Using PBE in Quantum ESPRESSO 7.5, candidates from 16 crystals of space group P4/mmm are calculated in turn to find a density of states near the Fermi level of 0.440 states/eV per atom, within 0.030 states/eV per atom.

Each candidate and its mean nearest-neighbour distance, computed earlier:

| candidate | mean nearest-neighbour distance (Å) |
|---|---|
| MgFeO2 | 2.0091 |
| NiPd | 2.6324 |
| Ti2GaCu | 2.7209 |
| TaNb2Ru3 | 2.7240 |
| Ta2NbRu3 | 2.7107 |
| SrNb2PbO6 | 2.1979 |
| IrRu | 2.7096 |
| AlCu2Rh | 2.5540 |
| TaAl | 2.8308 |
| MnCrSe2 | 2.6771 |
| CdCuO2 | 2.0844 |
| ZrRuSi2 | 2.7657 |
| Cu3Os | 2.5821 |
| Cd2Cu2N | 2.2525 |
| TaRu | 2.7553 |
| SiH2S | 1.8168 |

Earlier results for crystals of space group P4/mmm show that those with a larger mean nearest-neighbour distance mostly have a higher density of states near the Fermi level. This guides the choice.

Starting with IrRu: 0.938 states/eV per atom.

The value lies above the target. A smaller mean nearest-neighbour distance is called for, and SrNb2PbO6, at 2.1979 Å, gives 0.326 states/eV per atom.

The last two results give a linear estimate of about 2.2932 Å for the mean nearest-neighbour distance. Among the remaining crystals Cd2Cu2N is closest, at 2.2525 Å. It gives 0.372 states/eV per atom.

That is below the target, so the next candidate should have a larger mean nearest-neighbour distance: AlCu2Rh, whose mean nearest-neighbour distance is 2.5540 Å. It gives 0.248 states/eV per atom.

The result for AlCu2Rh moved away from the target, against the rule of thumb, so the mean nearest-neighbour distance is not all that counts. The search goes on. To raise the result, the next crystal has a larger mean nearest-neighbour distance: MnCrSe2, at 2.6771 Å. Its calculation gives 0.470 states/eV per atom.

Close enough to 0.440 states/eV per atom, so this crystal is the one looked for.